Among crystals of three elements, a crystal with the wanted Sommerfeld coefficient

Which of 8 crystals of three elements has a Sommerfeld coefficient of 1.72 mJ/(K²·mol of atoms), within 0.09 mJ/(K²·mol of atoms)? To answer this, we run PBEsol+DMFT calculations in w2dynamics 1.1.5 on the bands of Quantum ESPRESSO 7.5, one candidate at a time. The crystal structures come from an earlier relaxation with r2SCAN. The DMFT results are for the paramagnetic state at 600 K.

The table below lists the maximum instantaneous d-shell moment for each candidate, taken from earlier calculations.

| candidate | structure | max. instantaneous moment of a d shell (μB) |
|---|---|---|
| Zr2Nb4C3 | P-3m1 | 1.698 |
| RhIrMo6 | Pm-3 | 1.774 |
| InNiBi | half-Heusler | 0.946 |
| TaVNi4 | Pmmn | 1.898 |
| TiPdTe4 | P-3m1 | 1.556 |
| TiAlAg2 | P4/mmm | 1.766 |
| Ta2Al3Rh | P6_3/mmc | 1.160 |
| V3MoSi2 | Fmm2 | 1.915 |

Earlier results show a trend for crystals of three elements. When their maximum instantaneous d-shell moment is larger, their Sommerfeld coefficient is mostly larger as well, so I let this guide the choice.

Our first calculation treats RhIrMo6 and gives a Sommerfeld coefficient of 3.60 mJ/(K²·mol of atoms).

To bring the result down, we look for a crystal with a smaller maximum instantaneous d-shell moment. InNiBi, at 0.946 μB, gives 1.15 mJ/(K²·mol of atoms).

The last two results suggest, by a straight line, a maximum instantaneous d-shell moment of about 1.139 μB for the target. Among the candidates left, Ta2Al3Rh (1.160 μB) is nearest, and its result is 1.72 mJ/(K²·mol of atoms).

This matches 1.72 mJ/(K²·mol of atoms) within the tolerance, so the search ends here after three runs.